## Finding the biaxial strain in the (100) plane for a set density in TiMo7 (Cmmm)

The search varies the biaxial strain in the (100) plane until the density of TiMo7 (Cmmm) matches 9.51 g/cm³ within 0.02 g/cm³, using r2SCAN in VASP. Only the settings -3, -2, -1 and 0 % are available for this search.

A first run at -3 % returns 9.86 g/cm³. The current value is too high. It is known that stretching a crystal usually lowers its density. This points the search to -2 %, and the run there gives 9.74 g/cm³. The last two runs, joined by a straight line, point to about -0.1 %. The search takes 0 %, the nearest available, and obtains 9.50 g/cm³. This meets the target of 9.51 g/cm³ within the tolerance, so no further run follows.